**Finding the biaxial strain in the (001) plane that gives ZrHfTi2Si8 (Cm) a chosen density**

The aim is to find the biaxial strain in the (001) plane at which ZrHfTi2Si8 (Cm) has a density of 5.286 g/cm³, within 0.008 g/cm³. Method: PET-OMAD-S in UPET. Calculations can be done at 0, +0.8, +1.6 and +2.4 % and at no other setting.

Starting at +0.8 % gives 5.389 g/cm³. +2.4 % comes next, because stretching a crystal usually lowers its density and the value so far is too high. It gives 5.282 g/cm³. That result is close enough to 5.286 g/cm³. The search stops after two runs.